This section searches 14 crystals that contain carbon for one with a maximum zone-centre phonon frequency without LO shift of 617.79 cm⁻¹, to within 10.00 cm⁻¹. Candidates are calculated one at a time with SevenNet-l3i5 in SevenNet.

Earlier calculations give the mean nearest-neighbour distance for each candidate, as shown in the following table.

| candidate | mean nearest-neighbour distance (Å) |
|---|---|
| Ti3Cr3Al2C4 (P-3m1) | 2.15 |
| Ti3Mo3Si2C4 (P3m1) | 2.21 |
| TiVSiC (R3m) | 2.19 |
| HfTaC2 (P-3m1) | 2.31 |
| Sn9C (I-4) | 2.57 |
| TaNbC2 (P4/mmm) | 2.25 |
| TaSiC2 (P6_3mc) | 1.95 |
| Si2Ge3C (I-4m2) | 2.23 |
| SrAg4CS (P-6m2) | 2.40 |
| TmAg2B2C (I4/mmm) | 1.97 |
| Hf4VCN4 (R3m) | 2.22 |
| ZrNbC (P3m1) | 2.24 |
| HfCr2CN2 (I4/mmm) | 2.08 |
| Hf3Ti2W3C4 (P3m1) | 2.31 |

The choice was guided by a trend seen in earlier results for crystals that contain carbon, namely that a larger mean nearest-neighbour distance mostly comes with a lower maximum zone-centre phonon frequency without LO shift. The search begins with HfCr2CN2, for which the calculation gives 765.82 cm⁻¹. With the result too high, Ti3Cr3Al2C4 is chosen next for its larger mean nearest-neighbour distance of 2.15 Å. It gives 663.61 cm⁻¹. By a linear estimate from the last two runs, the target lies at a mean nearest-neighbour distance of about 2.18 Å. The calculation for the nearest remaining candidate, TiVSiC with 2.19 Å, gives 662.84 cm⁻¹. As this is above the target, the next candidate is Ti3Mo3Si2C4, whose mean nearest-neighbour distance of 2.21 Å is larger. Its calculation yields 645.51 cm⁻¹. The value exceeds the target, and the search therefore moves to a larger mean nearest-neighbour distance. For Hf4VCN4, with a mean nearest-neighbour distance of 2.22 Å, the result is 618.51 cm⁻¹. With this result the search is complete: this crystal is the one that was looked for, and it took five runs to find it.